The aim was to find the biaxial strain in the (001) plane at which the maximum atomic spin moment of MnPTe3 (C2/m) reached 2.337 μB, within 0.009 μB. This was determined by calculations with rev-vdW-DF2 in VASP. Only the settings -3, -2, -1 and 0 % were open to calculation.

Starting at 0 %, the calculation returned 2.456 μB.
At the outermost setting, the first run had returned a value above the target. The search continued on the one remaining side with −2 %, which gave 2.339 μB.
This lay within the tolerance, and no further settings were tried.